Task: pick out, from 10 films that contain titanium, one with a work function of 3.58 eV (within 0.04 eV). The work function comes from r2SCAN runs in the unnamed code, one crystal per run. Earlier calculations give the mean nearest-neighbour distance of each candidate. They are listed below.

| candidate | crystal structure | film | mean nearest-neighbour distance (Å) |
|---|---|---|---|
| Ti5WC6(100) | C2/m | 19.2 Å | 2.127 |
| Ti2TaBi(110) | – | 12 Å, Bi at the surface | 2.799 |
| ZrTiSi2(010) | Pmc2_1 | 15.4 Å | 2.522 |
| Ti6NO2(11-20) | P-31m | 5.1 Å | 2.002 |
| TiSi2(001) | Fddd | 12.8 Å | 2.503 |
| Zr3TiN2(010) | Amm2 | 15.4 Å | 2.177 |
| TiTaSi2Ge2(100) | C2 | 4.2 Å | 2.522 |
| TiGe2(100) | Fddd | 11.2 Å | 2.536 |
| ZrTi2N3(010) | Immm | 8.8 Å | 2.088 |
| Ti2GaPt2Sb(110) | I-42d | 6.4 Å | 2.547 |

Among films that contain titanium, a larger mean nearest-neighbour distance mostly goes with a larger work function. We use this to choose the next candidate.

TiGe2(100) comes first. Its work function is 4.19 eV.

That is too high. So we pick a crystal with a smaller mean nearest-neighbour distance: Zr3TiN2(010), whose mean nearest-neighbour distance is 2.177 Å. It gives 3.35 eV.

That is too low. So we pick a crystal with a larger mean nearest-neighbour distance: TiSi2(001), whose mean nearest-neighbour distance is 2.503 Å. It gives 3.58 eV.

So this crystal is the one sought. We stop here.